**Searching crystals of two elements for a wanted c-axis product of resistivity and mean free path**

This section looks for a crystal among 12 crystals of two elements whose c-axis product of resistivity and mean free path is 4.93 ×10⁻¹⁶ Ω m², give or take 0.50 ×10⁻¹⁶ Ω m². Candidates are calculated one by one with r2SCAN in the unnamed code. Earlier calculations give the volume per atom of each candidate, as listed below.

```
candidate         volume per atom (Å³)
IrRu (P-3m1)                      13.9
SnAs (I4mm)                       24.9
PtTe (NiAs type)                  21.9
RuMo2 (I4/mmm)                    15.1
PtRh (I4_1/amd)                   14.5
CsS2 (I4/mmm)                     35.5
InMo3 (P4/mmm)                    17.0
PtRu2 (P-62m)                     14.1
Ag2Au (R-3m)                      17.3
ScTe (NiAs type)                  25.7
Ta3Mo2 (I4/mmm)                   16.9
TaV (P4/nmm)                      15.7
```

Looking at earlier results for crystals of two elements, a larger volume per atom usually comes with a larger c-axis product of resistivity and mean free path. The search makes use of this.

Starting with PtTe, the calculation gives 5.86 ×10⁻¹⁶ Ω m². With the result above the target, we try Ag2Au, whose volume per atom of 17.3 Å³ is smaller. Its result is 11.39 ×10⁻¹⁶ Ω m². Contrary to expectation, Ag2Au takes us further from the target. The volume per atom is evidently not the whole story, and the search continues. Since the result is above the target, the next candidate should have a smaller volume per atom. We pick TaV (15.7 Å³), which gives 5.51 ×10⁻¹⁶ Ω m². From a linear estimate based on the last two results, the target lies at a volume per atom of about 15.5 Å³. Among those left, RuMo2 is nearest (15.1 Å³) and gives 6.64 ×10⁻¹⁶ Ω m². The outcome for RuMo2 runs against the rule of thumb, so the volume per atom cannot be all that matters. We proceed with the remaining candidates. With the result above the target, we try PtRh, whose volume per atom of 14.5 Å³ is smaller. Its result is 4.69 ×10⁻¹⁶ Ω m². That settles it: this is the crystal the search set out to find.